The question here is which of 9 crystals of two elements has a density of 4.13 g/cm³, to within 0.20 g/cm³. We calculate the density for one candidate at a time with RPBE in VASP 6.6.1. For every candidate, the mean atomic mass is known in advance and is listed below.

```
candidate    structure  mean atomic mass (u)
HgTe         rock salt                   164
LiF          CsCl type                    13
BaTe         rock salt                   132
RuSi         CsCl type                    65
TiO2            rutile                    27
YbH3             Fm-3m                    44
InAs          wurtzite                    95
TaF3         ReO3 type                    59
AlN        zinc blende                    20
```

For crystals of two elements, previous results suggest that the density is usually higher when the mean atomic mass is higher. This steers the search.

The first candidate is InAs, and its density comes out as 5.14 g/cm³. Since the value is too high, a crystal with a lower mean atomic mass comes next. That is RuSi, at 65 u, and it yields 8.38 g/cm³. With RuSi, the result moves further from the target rather than closer, so the mean atomic mass alone cannot guide the search. We keep going. Since the value is too high, a crystal with a lower mean atomic mass comes next. That is AlN, at 20 u, and it yields 3.14 g/cm³. From a straight line through the last two results, the mean atomic mass we want is about 29 u. The nearest remaining candidate is TiO2 (27 u), giving 4.04 g/cm³. This crystal is the one sought, which ends the search after four runs.